A search among crystals that contain titanium for a target formation energy

Among 13 crystals that contain titanium, one with a formation energy of −0.192 eV/atom within 0.040 eV/atom is sought. Candidates are calculated one after the other with PET-OMat-S using UPET.

Previous calculations have established the mean nearest-neighbour distance of each candidate. The table below presents these values.

| candidate | structure | mean nearest-neighbour distance (Å) |
|---|---|---|
| Ti2CoSi | F-43m | 2.606 |
| Ti2PdPtSiGe | Pmm2 | 2.553 |
| TiCo6SiGe5 | P-6m2 | 2.417 |
| TiPt4Mo | F-43m | 2.745 |
| SrTiBePb2 | P4/nmm | 2.861 |
| Ti4AlCN4 | R3m | 2.113 |
| TiZn2Ni2Au | P4mm | 2.572 |
| Hf3TiSi2Ge2 | Fmmm | 2.702 |
| Ti2AlSn | P6_3/mmc | 2.864 |
| Ti2SiGe | C2/m | 2.620 |
| Ti4PdPt3Si8 | Pm | 2.479 |
| TiTa4Mo5 | P4/mmm | 2.784 |
| TiWN2 | P-6m2 | 2.161 |

Among crystals that contain titanium, a larger mean nearest-neighbour distance has generally been found to accompany a higher formation energy in earlier results. The selection of candidates is guided accordingly. Starting with Ti2PdPtSiGe, the calculated formation energy is −0.771 eV/atom. The result is below the target, which points to a crystal with a larger mean nearest-neighbour distance. For Ti2AlSn, with a mean nearest-neighbour distance of 2.864 Å, the value obtained is −0.168 eV/atom. The deviation from the target lies within the tolerance. This crystal is accordingly the one sought, found after two runs.